# Matching a wanted maximum zone-centre phonon frequency without LO shift within crystals that contain potassium

Which of these 11 crystals that contain potassium has a maximum zone-centre phonon frequency without LO shift of 770 cm⁻¹, within 30 cm⁻¹? We calculate the maximum zone-centre phonon frequency without LO shift one candidate at a time with PBEsol in the unnamed code.

The table below collects the mean nearest-neighbour distance of each candidate, taken from earlier calculations.

```json
[
  {"candidate": "K3Ta2NbSe9 (P4/mmm)", "mean nearest-neighbour distance (Å)": 2.7285},
  {"candidate": "KAgTe (P4/nmm)", "mean nearest-neighbour distance (Å)": 3.0803},
  {"candidate": "K3NbO8 (I-42m)", "mean nearest-neighbour distance (Å)": 1.8254},
  {"candidate": "K2S3 (Cmc2_1)", "mean nearest-neighbour distance (Å)": 2.5068},
  {"candidate": "KSrTi2O6 (P4/mmm)", "mean nearest-neighbour distance (Å)": 2.1086},
  {"candidate": "KTlPb2I6 (P4/mmm)", "mean nearest-neighbour distance (Å)": 3.3419},
  {"candidate": "KSrHf2O6 (P4/mmm)", "mean nearest-neighbour distance (Å)": 2.2263},
  {"candidate": "K4BrCl3 (R-3m)", "mean nearest-neighbour distance (Å)": 3.1472},
  {"candidate": "K4Br3Cl (Im-3m)", "mean nearest-neighbour distance (Å)": 3.3684},
  {"candidate": "K2ZrRuO6 (Fm-3m)", "mean nearest-neighbour distance (Å)": 2.1042},
  {"candidate": "KSrZr2O6 (P4/mmm)", "mean nearest-neighbour distance (Å)": 2.2396}
]
```

For crystals that contain potassium, past results suggest that a lower maximum zone-centre phonon frequency without LO shift usually comes with a larger mean nearest-neighbour distance. We pick candidates with that in mind.

First up is K3Ta2NbSe9, with a maximum zone-centre phonon frequency without LO shift of 243 cm⁻¹. That is too low, so we moved to a crystal with a smaller mean nearest-neighbour distance: K3NbO8, at 1.8254 Å. It gives 911 cm⁻¹. A linear estimate from the last two results points to a mean nearest-neighbour distance near 2.0160 Å. The nearest remaining candidate is K2ZrRuO6 (2.1042 Å), which gives 829 cm⁻¹. From the last two points, a straight line suggests a mean nearest-neighbour distance of about 2.3048 Å. We picked KSrZr2O6, the closest remaining candidate at 2.2396 Å, and got 755 cm⁻¹. That matches the target of 770 cm⁻¹, so this crystal is our answer and the search is done.